The question here is which of 11 crystals that contain nitrogen has a band gap of 1.26 eV to within 0.10 eV. We calculate the band gap candidate by candidate with HSE06, using VASP. Before the calculations reported here, each structure was relaxed with PBE.

For guidance we list the known mean atomic mass of each candidate:

```
candidate	mean atomic mass (u)
Mn6Hg2CN (P4/mmm)	76
ZrHfN2 (P4/mmm)	74
In3AsPN (P3m1)	77
Sc2BiN3 (Immm)	57
Ta5NbN6 (P-6)	90
Y2Sc3GaN6 (R3)	39
YAl2BN4 (P3m1)	26
Al3Sb2N (I-4m2)	56
La4Te3N2 (Pnnm)	107
AlAuC2N4 (C2/m)	38
ScAlInN3 (P3m1)	38
```

In earlier results for crystals that contain nitrogen, candidates with a higher mean atomic mass mostly had a smaller band gap, so we let the mean atomic mass steer the search.

First in line is Y2Sc3GaN6. Its band gap is 2.42 eV.

To bring the result down, we pick a crystal with a higher mean atomic mass, namely Sc2BiN3 (57 u), and obtain 1.17 eV.

That result lies within the tolerance, which makes this crystal the one sought. The search took two runs in total.